Screening crystals that contain niobium by mean nearest-neighbour distance

The task is to pick from 12 crystals that contain niobium the one whose mean nearest-neighbour distance is 2.684 Å, to within 0.020 Å. Each candidate in turn is calculated with PBE, using GPAW.

The mean atomic mass is already known for each candidate.

| candidate | structure | mean atomic mass (u) |
|---|---|---|
| NbN | wurtzite | 53 |
| Hf2Nb4C5 | C2 | 72 |
| TiTaNbN3 | P-6m2 | 61 |
| TiNb2N3 | P-3m1 | 46 |
| NbP | rock salt | 62 |
| NbAlRu2 | Heusler | 81 |
| NbRuB | P-62m | 68 |
| TiTaNbC3 | Imm2 | 60 |
| NbSnPbC | P3m1 | 108 |
| NbAg | Pmma | 100 |
| NbSi2 | P6_422 | 50 |
| Nb4VC2N3 | P-6m2 | 49 |

Among crystals that contain niobium, those with a higher mean atomic mass mostly have a larger mean nearest-neighbour distance, according to earlier results. The search follows this.

Starting with NbAg, we obtain 2.776 Å.

The result exceeds the target, so a lower mean atomic mass is needed. Hf2Nb4C5 has 72 u and gives 2.171 Å.

That is too low. So we take a crystal with a higher mean atomic mass: NbAlRu2, at 81 u. It gives 2.677 Å.

This is the crystal we looked for.